Which of 9 crystals that contain tungsten has a volume per atom of 23.943 Å³, within 0.200 Å³? We compute the volume per atom one candidate at a time with r2SCAN in VASP.

Each candidate with its known mean atomic mass:

| candidate | structure | mean atomic mass (u) |
|---|---|---|
| Zn3W | Cu3Au type | 95.00 |
| WMoN2 | P-3m1 | 76.95 |
| WSiC2 | R3m | 58.99 |
| NbAl5AgW2 | Fmm2 | 78.15 |
| WBi2 | I4/mcm | 200.60 |
| NbW | P4/nmm | 138.37 |
| TaW6 | R-3 | 183.43 |
| AgW2 | Fmmm | 158.52 |
| V2W2Si5Ge3 | Pm | 68.99 |

Earlier results show that, for crystals that contain tungsten, the volume per atom is mostly larger when the mean atomic mass is higher. This guides which candidate comes next. First up is WMoN2: 10.061 Å³. Too low. Next is WBi2, with the higher mean atomic mass of 200.60 u, giving 23.949 Å³. The target, 23.943 Å³, is met within tolerance, so the search ends with this crystal after two runs.